Which of 10 crystals of the CsCl type comes to a volume per atom of 10.13 Å³, within 0.70 Å³, was determined through successive r2SCAN calculations in VASP, one candidate per run. The candidates are listed below together with their known mean atomic masses.

| candidate | mean atomic mass (u) |
|---|---|
| AlRh | 65 |
| GeBr | 76 |
| LiW | 95 |
| LuBe | 92 |
| TbTl | 182 |
| AlO | 21 |
| ZrC | 52 |
| InSb | 118 |
| CuF | 41 |
| TaSb | 151 |

The choice was guided by earlier results for crystals of the CsCl type, in which a higher mean atomic mass usually accompanied a larger volume per atom.

For LiW, the first crystal calculated, the volume per atom is 13.29 Å³.

This is too high, so a crystal with a lower mean atomic mass is taken next: AlRh, with a mean atomic mass of 65 u. It gives 13.20 Å³.

Since the value exceeds the target, the next candidate is CuF, whose mean atomic mass is lower at 41 u. Its result is 10.26 Å³.

Its result meets the target of 10.13 Å³ within the tolerance, which identifies it as the crystal sought.